**The bulk modulus of crystals that contain cobalt and a search for a set value**

Which of 10 crystals that contain cobalt has a bulk modulus of 203.1 GPa, within 2.0 GPa? The bulk modulus is calculated with PET-OMat-S in UPET 0.3.1, one candidate at a time.

From earlier calculations, the candidates have the following volumes per atom:

```
candidate    structure  volume per atom (Å³)
Co2Ni2SiGe       P-6m2                  11.3
FeCoNi2           Pmma                  11.0
Co2Pt2Si3Ge         Pm                  13.8
Fe3CoPt3            Cm                  13.6
CoH          rock salt                   6.3
CoAsP             P2_1                  14.4
AlFe2Co         P4/mmm                  11.9
Co3Ni3Cu2         Pmm2                  11.1
InCo2Cu           P3m1                  14.2
Co3NiCu3Hg       P-6m2                  12.5
```

The choice of candidate rests on a trend from earlier results for crystals that contain cobalt. Those with a larger volume per atom mostly show a lower bulk modulus.

The calculation for Co3NiCu3Hg, the first candidate, gives 149.1 GPa. Too low, so we move to a smaller volume per atom. For FeCoNi2, with 11.0 Å³, the result is 180.2 GPa. The value falls short of the target. A crystal with a smaller volume per atom is next, CoH with 6.3 Å³, and it gives 204.5 GPa. This crystal is the one sought, and the search ends.